**Tuning the transverse strain of B2AsN (P-4m2) by varying the strain along [110] under uniaxial stress**

For B2AsN (P-4m2), a transverse strain of 0.3 % is wanted, with a tolerance of 0.1 %. The strain along [110] under uniaxial stress is changed from run to run, and the transverse strain is calculated each time with r2SCAN in VASP. Runs are restricted to a fixed set of settings, namely -3, -1.5, +1.5 and +3 %.

The search is started at +3 %, where -0.5 % is obtained. So far the result is too low. It is known that a crystal that is stretched in one direction usually shrinks across it. Accordingly, +1.5 % is tried next, and -0.3 % is obtained. From the last two runs, a straight line gives about -3.0 % for the target. The closest available setting, -3 %, is chosen, and 0.6 % is found. A straight line through the last two runs reaches the target at about -1.5 %. The nearest setting available is -1.5 %, where 0.3 % is obtained. The difference from the target, 0.3 %, is now within the tolerance, so the search can be ended.